Among 11 crystals of space group R3m, we seek one whose minimum direct gap is 2.2 eV, within 0.1 eV. Calculations with r2SCAN in VASP check the candidates one at a time. These calculations start from structures that were already relaxed with PBEsol.

For each candidate, the table shows its known mean atomic mass.

<table>
<tr><th>candidate</th><th>mean atomic mass (u)</th></tr>
<tr><td>AlInO3</td><td>38.0</td></tr>
<tr><td>Zr2HfTiO8</td><td>44.7</td></tr>
<tr><td>Cd3PbS4</td><td>84.1</td></tr>
<tr><td>GeTe</td><td>100.1</td></tr>
<tr><td>ScAl2InN4</td><td>33.7</td></tr>
<tr><td>BeCdSeS</td><td>58.1</td></tr>
<tr><td>AlIn4Sb5</td><td>109.5</td></tr>
<tr><td>AlInP2</td><td>50.9</td></tr>
<tr><td>Al3InAs2P2</td><td>50.9</td></tr>
<tr><td>YSc3In3N7</td><td>47.6</td></tr>
<tr><td>Zn4HgSe2S3</td><td>71.6</td></tr>
</table>

For crystals of space group R3m, earlier results point one way. When the mean atomic mass is higher, the minimum direct gap is mostly smaller. That helps decide which candidate to try. We start with Zr2HfTiO8. The result is 2.5 eV. To bring the value down, we need a higher mean atomic mass. AlInP2 has 50.9 u and gives 2.2 eV. So the search has found its crystal. It took two runs.